## Searching crystals of three elements for a given formation energy

Calculations with PBE in VASP 6.6.1 are run on 16 crystals of three elements in turn. The aim is a formation energy of -1.82 eV/atom. The tolerance is 0.08 eV/atom. The mean atomic mass of every candidate is already known and is listed below.

```
candidate  structure  mean atomic mass (u)
In2CoNi       P4/mmm                 86.82
BaNi5As3        Cmcm                 72.84
InCuO         P4_222                 64.79
Mn2AlAs         P2_1                 52.95
Be3HgO4        I-42m                 36.45
Mg4Sb2O9       P-3c1                 32.32
Ho2Mn12P7        P-6                 57.43
MnFeP         P4/nmm                 47.25
Ho2MgCo2        Cmmm                 94.41
TaNO            C2/m                 70.32
HgPb5Te6       P-6m2                166.85
Mg3SnO4         Cmmm                 31.95
LiAlAg2       P4/mmm                 62.42
La5YO9            R3                 61.83
CrWO2            P-6                 66.96
LaMg2Ni9        R-3m                 59.65
```

Earlier results cover crystals of three elements. They show that a higher mean atomic mass mostly comes with a higher formation energy. The workflow uses this to pick candidates.

The search starts with HgPb5Te6. The result is -0.27 eV/atom. The value exceeds the target. A crystal with a lower mean atomic mass is chosen next: Ho2MgCo2, at 94.41 u. It gives -0.20 eV/atom. Ho2MgCo2 breaks the expected tendency. Its result is further from the target than before. The mean atomic mass is therefore not the only factor. Since the value is too high, the next crystal needs a lower mean atomic mass. MnFeP has a mean atomic mass of 47.25 u. Its calculated value is -0.53 eV/atom. Since the value is too high, the next crystal needs a lower mean atomic mass. Mg3SnO4 has a mean atomic mass of 31.95 u. Its calculated value is -2.06 eV/atom. A straight line through the last two results puts the target at a mean atomic mass of about 34.35 u. Among the remaining candidates, Mg4Sb2O9 comes nearest, at 32.32 u. It gives -2.18 eV/atom. For Mg4Sb2O9, the value went the wrong way. The mean atomic mass alone does not determine the result. The search goes on. Since the value is too low, the next crystal needs a higher mean atomic mass. Be3HgO4 has a mean atomic mass of 36.45 u. Its calculated value is -1.85 eV/atom. This is the crystal the search was looking for. It was found after six runs.